This search uses PBEsol in GPAW 26.7.0 to calculate the mean nearest-neighbour distance of 15 crystals that contain copper, one at a time, until one comes to 2.18 Å within 0.02 Å.

Each candidate's mean atomic mass is already available. Here they are.

```
candidate,structure,mean atomic mass (u)
Hf5CuSn3,P6_3/mcm,145.8
Cu3PS4,P-43m,43.7
AlGaCu6,Pmm2,59.7
ScIn2Cu3O6,C2/m,46.8
ZnCu2,Cmcm,64.2
CoCu2Sn,P-6m2,76.2
ZnCuS2,C2/m,48.3
Co2Ni3Cu3,P-4m2,60.6
CuPt2,I4/mcm,151.2
AlCuAg,P3m1,66.1
AlCu2Ag,F-43m,65.5
GaCu2Ir,Heusler,97.3
FeCuPt2,Pmmm,127.4
Al2CuAgSe4,I-4,67.7
ZnCu2GeTeSe3,P1,78.7
```

Earlier results for crystals that contain copper show that those with a higher mean atomic mass mostly have a larger mean nearest-neighbour distance, which helps guide the choice.

The first candidate is CuPt2, with a mean nearest-neighbour distance of 2.48 Å. Too high, so the next pick has a lower mean atomic mass. That is GaCu2Ir, at 97.3 u, and it comes out at 2.56 Å. Here the rule of thumb fails: GaCu2Ir lands further from the target. Mean atomic mass is clearly only part of the picture. The search continues. To lower the value, a candidate with a lower mean atomic mass was selected. Cu3PS4, with 43.7 u, gave 2.17 Å. That is a match, which ends the search after three runs.